# Screening crystals of 5 elements for a target Young's modulus

Among 11 crystals of 5 elements, one with a Young's modulus of 107.4 GPa, within 9.0 GPa, is sought. The Young's modulus is obtained with SevenNet-0 in SevenNet, one candidate per run.

The formation energy of each candidate is known from earlier calculations and is listed below.

\begin{tabular}{lrr}
\hline
candidate & structure & formation energy (eV/atom) \\
\hline
Lu3ScAl2Ga2O12 & R3 & -3.024 \\
RbZn2BCl2O3 & R32 & -1.896 \\
Mg2Cd2SiSnO8 & Imm2 & -1.962 \\
Ni3Pd2PtIr2Si4 & Pm & -0.612 \\
Zn3Cd6HgTe8Se2 & C2 & -0.479 \\
ZrHf2Si4SnO16 & P-4m2 & -2.919 \\
ZrHfSiGeO8 & Pmmm & -2.612 \\
YScSiGeO7 & P1 & -2.923 \\
BaSrHfTiO6 & F-43m & -3.275 \\
Li2MgPbP2O8 & P-3 & -2.346 \\
HfTiSiGeO8 & I-4m2 & -2.682 \\
\hline
\end{tabular}

The candidates are crystals of 5 elements. For such crystals of 5 elements, earlier results link a higher formation energy with a lower Young's modulus in most cases. The choice relies on this link. The first candidate is RbZn2BCl2O3, with a Young's modulus of 27.5 GPa. The result is too low, so the next candidate has a lower formation energy: HfTiSiGeO8, at -2.682 eV/atom. It gives 207.6 GPa. Fitting a straight line to the last two points gives a target formation energy near -2.245 eV/atom. Li2MgPbP2O8, with -2.346 eV/atom, is the nearest candidate left and gives 109.3 GPa. This is within the tolerance. The search ends after three runs with this crystal.